### Searching crystals that contain sulfur for a target density

The goal is to find, among 11 crystals that contain sulfur, one with a density of 4.882 g/cm³ ± 0.200 g/cm³. Each candidate is calculated with PBE in VASP 6.6.1.

The candidates and their known mean atomic masses are listed here.

```
candidate   structure  mean atomic mass (u)
CdPbSeS          Pmm2                   108
Zn5BeTeS5        P3m1                    52
Sn2SeS           Pmmn                    87
Ag2Au2SeS        Amm2                   120
LaPb2PS6         C2/m                    78
LiInCuS3         Imm2                    47
NbCu3Te2S2       Cmm2                    75
Ge3SnSe2S2       Imm2                    70
SrGeTeS6         P312                    53
IrSO             Cmmm                    80
Ti2SeS          P-6m2                    52
```

In earlier results for crystals that contain sulfur, the density is mostly higher where the mean atomic mass is higher. The search relies on this within these crystals.

For LiInCuS3, the first candidate, the calculated density is 4.046 g/cm³. The result is below the target. We move to a higher mean atomic mass and try SrGeTeS6 (53 u), which gives 3.469 g/cm³. For SrGeTeS6, the result moved the wrong way. The mean atomic mass is evidently not the only factor. Since the value is too low, we choose NbCu3Te2S2, whose mean atomic mass is higher at 75 u. The result is 5.468 g/cm³. Joining the last two results by a straight line gives a mean atomic mass of about 69 u. Ge3SnSe2S2, with 70 u, is nearest among those left and yields 4.819 g/cm³. The search therefore ends here, with this crystal as the one sought.